Pressure as a route to a target density in V2Se5 (I4/mmm)

At which pressure does the density of V2Se5 (I4/mmm) reach 3.66 g/cm³, within 0.03 g/cm³? Calculations with r2SCAN in VASP answer this. Runs can only be done at 0, 2, 4 and 6 GPa.

The first setting is 0 GPa, and it gives 3.45 g/cm³. So far the result is too low. It is known that pressure raises the density. This points to 4 GPa as the next setting, which gives 3.77 g/cm³. By a linear estimate from the last two runs, the target lies at about 2.6 GPa. The next run uses the nearest setting, 2 GPa, and gives 3.60 g/cm³. Both 2 GPa and 4 GPa fall outside the tolerance, although the target of 3.66 g/cm³ lies between their results. They are neighbours, so no setting remains between them. The nearest result is that of 2 GPa, 3.60 g/cm³. A straight line through the two results meets the target near 2.7 GPa.